## A hunt through crystals that contain oxygen for a given effective electron mass

We have 10 crystals that contain oxygen and want one with an effective electron mass of 1.415 mₑ, give or take 0.040 mₑ. Each candidate gets its own PW91 calculation in GPAW. We take the structures as relaxed with PBEsol and do not relax them again.

Each candidate's minimum direct gap comes from earlier calculations and appears in the table below.

<table>
<tr><th>candidate</th><th>structure</th><th>minimum direct gap (eV)</th></tr>
<tr><td>Mg4SiSnO8</td><td>C2/m</td><td>3.06</td></tr>
<tr><td>SnTe2O6</td><td>P2_1/c</td><td>3.84</td></tr>
<tr><td>Li2TaPO6</td><td>R3</td><td>3.91</td></tr>
<tr><td>SiO2</td><td>P3_221</td><td>6.17</td></tr>
<tr><td>TaNbAg2O6</td><td>R3</td><td>1.76</td></tr>
<tr><td>LaScSi2O7</td><td>C2</td><td>4.94</td></tr>
<tr><td>ZrGe2SnO6</td><td>I4mm</td><td>2.54</td></tr>
<tr><td>GaInCu2O4</td><td>P-3m1</td><td>1.06</td></tr>
<tr><td>MgSn3O4</td><td>Pm</td><td>1.17</td></tr>
<tr><td>AlGaCu2O4</td><td>P-3m1</td><td>2.16</td></tr>
</table>

For crystals that contain oxygen, earlier results link the two properties: where the minimum direct gap is larger, the effective electron mass is mostly larger too. That pattern steers the search.

We begin with LaScSi2O7, which gives 2.301 mₑ.

Since the value lies above the target, we choose AlGaCu2O4 for its smaller minimum direct gap, 2.16 eV. Its result is 0.539 mₑ.

On a straight line, the target sits at a minimum direct gap around 3.54 eV. We pick SnTe2O6, whose minimum direct gap of 3.84 eV comes closest, and obtain 1.435 mₑ.

This is the crystal the search is after, found after three runs.